### The biaxial strain in the (010) plane that gives W3MoS8 (Pmm2) a chosen effective hole mass

Runs with rev-vdW-DF2 in CP2K 2026.2 search for the biaxial strain in the (010) plane that brings the effective hole mass of W3MoS8 (Pmm2) to 0.59 mₑ, within 0.01 mₑ. The crystal structures were relaxed beforehand with PBE+D3(BJ). The available settings are -0.8, 0, +0.8 and +1.6 %, and nothing in between can be run.

Starting at 0 % yields 0.65 mₑ.

Above target. A second run at +1.6 % is needed to see the direction, and it gives 0.59 mₑ.

That is within the tolerance of the target, so the search ends.